## Which of the point defects in crystals that contain sulfur has the change in volume per atom we want

Let's search 8 point defects in crystals that contain sulfur for one whose change in volume per atom comes to 1.7 %, within 0.1 %, calculating one candidate at a time with rVV10 in VASP 6.6.1. From earlier calculations we already know the distance to the site's neighbours of each candidate:

| candidate | crystal structure | defect | mean distance to neighbours (Å) |
|---|---|---|---|
| Bi2S2O | P4/nmm | 25% P | 2.645 |
| GaTlSeS | P-6m2 | Pb-doped, cell of 32 atoms | 3.020 |
| SnS2 | P6_3mc | 12.5% Se | 2.605 |
| WMoTe2S2 | P3m1 | 25% As | 2.582 |
| PtSnS4 | P-3m1 | Sb-doped, cell of 24 atoms | 2.646 |
| TaWSe3S | P3m1 | Fe-doped, cell of 24 atoms | 2.477 |
| Ge4SnTe4S | R3m | Bi-doped, cell of 30 atoms | 2.887 |
| Sn4Se3S5 | R3m | 12.5% Sb | 2.731 |

Because earlier results for point defects in crystals that contain sulfur show a larger distance to the site's neighbours mostly paired with a larger change in volume per atom, the distance to the site's neighbours guides which candidate to try.

1. We start with Sb-doped PtSnS4, whose change in volume per atom comes out as 2.5 %.
2. The result exceeds the target, and the search turns to a smaller distance to the site's neighbours. The choice is WMoTe2S2 with 25% As, at 2.582 Å, which yields 1.1 %.
3. A linear estimate from the last two results suggests a distance to the site's neighbours of roughly 2.609 Å. The nearest remaining candidate is SnS2 with 12.5% Se, with 2.605 Å, and it gives -0.9 %.
4. Here the rule of thumb fails, since SnS2 with 12.5% Se ends up further from the target, so something besides the distance to the site's neighbours plays a part. Since the value falls short, we try Bi2S2O with 25% P, whose distance to the site's neighbours is larger at 2.645 Å. It gives 1.7 %.

So the search is over, since this crystal is the one being looked for.